To find the share of S replaced by Se at which ZnHgSnS4 (I-4) attains a formation energy of -0.4215 eV/atom, within 0.0030 eV/atom, we performed a series of PBEsol calculations with VASP. Since runs are possible only at 0, 25, 50, 75 and 100 %, the answer is restricted to these values.

At 25 %, the initial run gives -0.4089 eV/atom. The result lies above the target. Because one run alone does not indicate the direction of change, we carried out a second calculation at 75 %, which yields -0.3826 eV/atom. Drawing a straight line through the last two points suggests that the target is reached at roughly 1 %. At the nearest available setting, 0 %, the calculation yields -0.4233 eV/atom. The run at 0 % meets the target with a value of -0.4233 eV/atom, concluding the search after three runs.